The task: find one of 11 crystals that contain lanthanum whose formation energy is -2.981 eV/atom, within 0.050 eV/atom. We calculate candidates one by one with SevenNet-0 in SevenNet.

Earlier work gives us the volume per atom for all candidates. The table collects them.

```json
[
  {"candidate": "LaS (rock salt)", "volume per atom (Å³)": 25.373},
  {"candidate": "La2TiInO6 (P4/mmm)", "volume per atom (Å³)": 13.547},
  {"candidate": "La2BiO2 (I4/mmm)", "volume per atom (Å³)": 23.975},
  {"candidate": "LaYAl2O6 (I-42m)", "volume per atom (Å³)": 10.751},
  {"candidate": "K2La2SiC3O12 (Pm)", "volume per atom (Å³)": 14.728},
  {"candidate": "LaMgScO4 (I4mm)", "volume per atom (Å³)": 12.630},
  {"candidate": "Ca2LaRuO6 (C2/m)", "volume per atom (Å³)": 14.215},
  {"candidate": "LiLaSn2O6 (I-42m)", "volume per atom (Å³)": 13.064},
  {"candidate": "LaLuSc2O6 (I-42m)", "volume per atom (Å³)": 12.815},
  {"candidate": "LaY2AlO6 (Cmc2_1)", "volume per atom (Å³)": 14.153},
  {"candidate": "La2LuAlO6 (C2/m)", "volume per atom (Å³)": 12.948}
]
```

Among crystals that contain lanthanum, a larger volume per atom mostly goes with a higher formation energy, as earlier results show. This guides our next pick.

La2BiO2 goes first. It gives -2.723 eV/atom.

Above the target. Next comes K2La2SiC3O12, with a smaller volume per atom of 14.728 Å³. It gives -2.273 eV/atom.

Against expectation, K2La2SiC3O12 takes us further from the target. Other factors besides the volume per atom matter. We keep searching. We need a lower value, so we move to a smaller volume per atom. LaMgScO4 has 12.630 Å³ and gives -2.991 eV/atom.

This crystal meets the target. No further calculation is needed.